For LaZrNO2 (Pmma), the pressure is sought at which the lattice parameter a comes to 6.015 Å (within 0.005 Å). Calculations with SevenNet-l3i5 in SevenNet 0.13.0 were used for this. The available settings are limited to 0, 2.5, 5 and 10 GPa.

Starting at 2.5 GPa, the result is 6.040 Å. The value so far is too high. Since pressure usually shortens the lattice parameters, the next run uses 10 GPa, which gives 5.961 Å. The linear estimate based on the last two points is about 4.9 GPa. Since 5 GPa is the nearest setting that can be used, it was run next and yields 6.012 Å. The target of 6.015 Å is thus met within tolerance, and the search stops here.